Finding the thickness of a film with (110) faces at which GaCo (CsCl type) reaches a chosen density of states near the Fermi level

For GaCo (CsCl type), the question is what thickness of a film with (110) faces gives a density of states near the Fermi level of 0.52 states/eV per atom, within 0.01 states/eV per atom. Runs at different settings were calculated in GPAW 26.7.0 with MS2. For the relaxation of the crystal structures, PBE was used, a different method from the one behind these values. It should be kept in mind that runs are possible only at 6.1, 8.1, 10.2 and 12.2 Å.

A first run is made at 6.1 Å, and it gives 0.76 states/eV per atom.

Since the first result was too high and it came from the setting at the very end of the range, the search had to move in the only direction left. This led to 8.1 Å, which gave 0.56 states/eV per atom.

The change went the right way without reaching the target. Going further, to 10.2 Å, gives 0.53 states/eV per atom.

With this value inside the tolerance, the search is finished.

All of these runs are collected in the following table, in the order they were carried out.

```
thickness (Å)  DOS within 0.2 eV of the Fermi level (states/eV per atom)
6.1                                                                 0.76
8.1                                                                 0.56
10.2                                                                0.53
```